The aim is to set the thickness of a film with (001) faces so that AgCl (rock salt) reaches a mean nearest-neighbour distance of 2.7805 Å, to within 0.0003 Å. Calculations with PBE in GPAW are used for this. Runs are only possible at 8.4, 11.2, 14 and 16.9 Å.

We start at 16.9 Å. The result is 2.7876 Å.

Starting at an extreme setting gave a value that was too high. Only one direction is now open. The next run uses 11.2 Å and returns 2.7804 Å. That lies within the tolerance. The search is complete after two runs.